Exercise: at which biaxial strain in the (001) plane does the minimum direct gap of ZrHfPb2O6 (Pmm2) reach 2.539 eV, within 0.020 eV? We answer this with calculations using PBEsol in VASP. Only the following settings can be computed: -2, -1, 0, +1 and +2 %.

The first run is at 0 %. It gives 2.448 eV. We are too low, but one run cannot show the way. The next run is at +1 %. It gives 2.343 eV. A linear estimate from the last two runs gives about −0.9 %. The nearest available setting is −1 %. There we get 2.547 eV. This is within the tolerance, so the search ends.